Which of the crystals of three elements came closest to the wanted transverse speed of sound

In this example we had 10 crystals of three elements and wanted to find one with a transverse speed of sound of 3.40 km/s, within 0.10 km/s. We calculated the transverse speed of sound with r2SCAN in the unnamed plane-wave code, one candidate at a time.

For each candidate, the mean nearest-neighbour distance was available from earlier calculations, and we gathered these values into the table below.

```
candidate         structure  mean nearest-neighbour distance (Å)
Sc3AgN                Pm-3m                                 2.39
NaSbO3     cubic perovskite                                 2.11
CsMgBi               P4/nmm                                 3.31
SiGeO4                  I-4                                 1.64
V4SiC3             P6_3/mmc                                 2.10
CuAgRu                 P3m1                                 2.63
ZrGeO4                 Cmmm                                 1.94
Zn2SnO4              spinel                                 2.01
Mg2SnS3                Immm                                 2.62
Hf2Nb4C3               C2/m                                 2.20
```

Our choice was guided by earlier results for crystals of three elements. In those, a larger mean nearest-neighbour distance had mostly come with a lower transverse speed of sound.

1. We began with CsMgBi and obtained a transverse speed of sound of 1.43 km/s.
2. The result was below the target. We therefore picked Mg2SnS3, with a smaller mean nearest-neighbour distance of 2.62 Å, and got 3.28 km/s.
3. The last value was too low, so we looked for a smaller mean nearest-neighbour distance. With 2.39 Å, Sc3AgN fit, and it gave 2.25 km/s.
4. Here the rule of thumb failed: the result for Sc3AgN was further from the target than before. Other things besides the mean nearest-neighbour distance played a part, so we went on. Since the value was too low, the next candidate needed a smaller mean nearest-neighbour distance. We took ZrGeO4 (1.94 Å), which gave 4.51 km/s.
5. From a linear estimate through the last two points, the target lay near a mean nearest-neighbour distance of 2.16 Å. The nearest candidate left was Hf2Nb4C3, with 2.20 Å. Its result was 3.40 km/s.

This crystal met the target of 3.40 km/s within the tolerance, so we stopped.